The aim is to find the share of Ge replaced by Si at which Ge (diamond) has a mean nearest-neighbour distance of 2.439 Å, to within 0.005 Å. I use LDA in GPAW. I can run calculations only at the following settings: 0, 37.5, 62.5, 87.5 and 100 %.

Starting at 87.5 %, I get 2.348 Å. That is too low, and one run does not show which way to go, so I try 62.5 %. It gives 2.363 Å. Right direction, but too short a step. I continue to 37.5 % and get 2.395 Å. A straight line through the last two runs reaches the target at about 3 %. The nearest available setting is 0 %, which gives 2.439 Å. That is within the tolerance, so the search ends here.